This search asks which pressure gives InI (Cmcm) a linear thermal expansion coefficient at 300 K of 34.4 ×10⁻⁶/K, to within 0.7 ×10⁻⁶/K. Each step is a PET-OMAD-S calculation in UPET. We can compute the crystal only at 1, 2, 3 and 4 GPa.

The first run, at 3 GPa, gives 23.2 ×10⁻⁶/K. That is too low, and one run does not show which way to go, so we try 2 GPa. It gives 28.6 ×10⁻⁶/K. Drawing a straight line through the two latest points puts the target near 0.9 GPa. At 1 GPa, the nearest setting we can use, the value is 34.0 ×10⁻⁶/K. That is within the tolerance, so the search stops here.